The question here is the biaxial strain in the (0001) plane at which Al4C3 (R-3m) attains a density of 3.05 g/cm³, within 0.01 g/cm³, and it is answered by calculations with PBEsol in VASP. Runs could be performed at -1.5, 0, +1.5 and +3 % and at no other settings.

The first run, at 0 %, gives 2.97 g/cm³.

Here the value was too low, and stretching a crystal usually lowers its density. The next setting chosen on that basis was -1.5 %, giving 3.05 g/cm³.

That result is within the tolerance, and no further runs were needed.